# Searching cadmium-doped crystals that contain phosphorus for a given change in volume per atom

A change in volume per atom of 1.744 %, to within 0.030 %, is wanted from among 11 cadmium-doped crystals that contain phosphorus. The change in volume per atom is worked out in tblite with GFN1-xTB, one crystal at a time.

The distance to the site's neighbours of every candidate is already known from earlier calculations. The values are these.

| candidate | crystal structure | defect | mean distance to neighbours (Å) |
|---|---|---|---|
| Ga2AsP | R3m | Cd-doped, cell of 28 atoms | 2.66 |
| Al5As4P | R3m | Cd-doped, cell of 30 atoms | 2.68 |
| Al3AsP2 | Imm2 | Cd-doped, cell of 30 atoms | 2.69 |
| Al3As2P | Imm2 | Cd-doped, cell of 30 atoms | 2.69 |
| AlP | zinc blende | Cd-doped, cell of 32 atoms | 2.70 |
| Al3GaAsP3 | Pmm2 | Cd-doped, cell of 32 atoms | 2.67 |
| AlGaInP3 | P3m1 | Cd-doped, cell of 36 atoms | 2.73 |
| Al2Ga2AsP3 | Fmm2 | Cd-doped, cell of 32 atoms | 2.66 |
| GaInP2 | P-4m2 | Cd-doped, cell of 32 atoms | 2.63 |
| Al2AsP | Cm | Cd-doped, −3.6% biaxial strain in the (11-20) plane, cell of 36 atoms | 2.62 |
| Al4GaP5 | R3m | Cd-doped, cell of 30 atoms | 2.69 |

Earlier results suggest a rule for cadmium-doped crystals that contain phosphorus. Those with a larger distance to the site's neighbours mostly show a larger change in volume per atom, and the next candidate is picked accordingly.

Cd-doped Al5As4P is calculated first and gives 2.187 %. Too high. The next candidate should have a smaller distance to the site's neighbours, so Cd-doped Ga2AsP (2.66 Å) is tried. It gives 1.442 %. Joining the last two points with a straight line gives a distance to the site's neighbours near 2.67 Å. Cd-doped Al3GaAsP3, with 2.67 Å, is nearest among the rest and gives 1.734 %. This is the crystal in question, and the search ends.